Goal: find the biaxial strain in the (0001) plane that gives Ti4WC5 (R-3m) a mean nearest-neighbour distance of 2.143 Å, to within 0.001 Å. Each run is a PET-OMat-S calculation in UPET 0.3.1. Calculations exist for -2.25, -1.5, -0.75 and 0 % and for no other settings.

Starting at 0 % yields 2.164 Å.
Because stretching a crystal usually moves its atoms apart, a result that is too high calls for a move toward −1.5 %. That run gives 2.150 Å.
A linear estimate from the last two runs points to about −2.25 %. We run the nearest setting, −2.25 %, and get 2.143 Å.
The result meets the tolerance. We stop here.

All runs described above are listed here in order.

| strain (%) | mean nearest-neighbour distance (Å) |
|---|---|
| 0 | 2.164 |
| −1.5 | 2.150 |
| −2.25 | 2.143 |